Strain along [100] under uniaxial stress as a control on the minimum direct gap of Ta3N5 (Cmcm)

For Ta3N5 (Cmcm), the question is which strain along [100] under uniaxial stress yields a minimum direct gap of 1.435 eV within 0.009 eV. Calculations with PBEsol, carried out in VASP 6.6.1, provide the answer. It should be kept in mind that the calculations were restricted to -3, -1.5, 0, +1.5 and +3 %.

The search opens with a run at 0 %, which gives 1.385 eV. As the result is too low and the direction of change is not yet known, a second calculation at -3 % follows, giving 1.464 eV. From a linear estimate based on the last two runs, the target should lie near -1.9 %. A run at the nearest available setting, -1.5 %, gives 1.429 eV. That result is close enough to the target, so no further runs are needed. In total the search took three runs.

The table below lists every run described above, in the order in which it was carried out.

\begin{tabular}{lr}
\hline
strain (\%) & minimum direct gap (eV) \\
\hline
0 & 1.385 \\
-3 & 1.464 \\
-1.5 & 1.429 \\
\hline
\end{tabular}